Finding the pressure that gives AuSn8Sb (C222) a chosen density

This search asks which pressure gives AuSn8Sb (C222) a density of 8.58 g/cm³, with a tolerance of 0.05 g/cm³. The answer comes from a series of calculations with r2SCAN in the unnamed plane-wave code. Only 0, 2, 4 and 8 GPa are available as settings for the runs, and any answer must be chosen from among them.

Our first calculation, at 0 GPa, yields 7.64 g/cm³. Since the result so far is too low and since pressure raises the density, the sensible next step is 4 GPa. Running it gives 8.17 g/cm³. A straight line through the last two runs reaches the target at about 7.1 GPa. The nearest setting available is 8 GPa, and it gives 8.59 g/cm³. That result is close enough to the target, 8.58 g/cm³, and the search ends after three runs.